Which of 10 crystals of space group P2/m that contain sulfur has a density of 4.583 g/cm³, within 0.100 g/cm³? We calculate the density for one candidate at a time, with PET-MAD-S 1.6 in UPET 0.3.1. The mean atomic mass needs no new calculation. The table shows it for each candidate.

| candidate | mean atomic mass (u) |
|---|---|
| Pb4Te2SeS | 149 |
| Na2LiAs3S6 | 39 |
| Na2LiSb3S6 | 51 |
| KSc2AgS4 | 46 |
| Li2ScTaS4 | 46 |
| Cd3SeS2 | 80 |
| InCdS2Cl | 65 |
| AlCdS2Cl | 48 |
| Na2LiBi3S6 | 73 |
| Cd4Te2SeS | 102 |

For crystals of space group P2/m that contain sulfur, earlier results link the two properties: when the mean atomic mass is higher, the density is mostly higher. We choose candidates with this in mind.

Candidate one is AlCdS2Cl. The calculation gives 3.491 g/cm³. We need a higher value, so we move to a higher mean atomic mass. Na2LiBi3S6 has 73 u and gives 5.398 g/cm³. Fit a straight line to the last two results. The target sits at a mean atomic mass of about 62 u. InCdS2Cl, with 65 u, is the best match left and yields 4.522 g/cm³. This is within the tolerance of the target, and the search stops after three runs.